## Screening crystals that contain cadmium for a chosen mean nearest-neighbour distance

The task: find which of 13 crystals that contain cadmium reaches a mean nearest-neighbour distance of 2.56 Å, within 0.03 Å, calculating one candidate at a time with PBE in SIESTA. Each candidate comes with a known mean atomic mass, listed below.

| candidate | mean atomic mass (u) |
|---|---|
| MgCd3SeS3 (Pm) | 67.1 |
| MgCdCu4Si2Se8 (Pm) | 67.4 |
| CdCoB2 (Amm2) | 48.2 |
| CdTe (rock salt) | 120.0 |
| ZrCdCu2 (Heusler) | 82.7 |
| Cd2HgS3 (I-4m2) | 86.9 |
| Cd3Pd (Cu3Au type) | 110.9 |
| Cd2SbBr (R-3m) | 106.6 |
| ZnCdSeS (Pmm2) | 72.2 |
| Zn3CdS4 (P3m1) | 54.6 |
| Cd4Se3S (Cm) | 89.8 |
| CdHg5Se6 (Pm) | 132.4 |
| CsNaCd8Sb6 (Pmmm) | 111.6 |

In earlier results for crystals that contain cadmium, mean atomic mass and mean nearest-neighbour distance mostly rise together, a higher mean atomic mass coming with a larger mean nearest-neighbour distance. The next candidate is chosen accordingly.

For Zn3CdS4, the first candidate, the mean nearest-neighbour distance is 2.38 Å.

Too low. Moving to a higher mean atomic mass, the next candidate is ZnCdSeS (72.2 u), which yields 2.48 Å.

Through the last two results, a straight line meets the target near a mean atomic mass of 86.3 u. Cd2HgS3, with 86.9 u, is closest of those left and gives 2.56 Å.

After three runs, Cd2HgS3 reaches the target with 2.56 Å.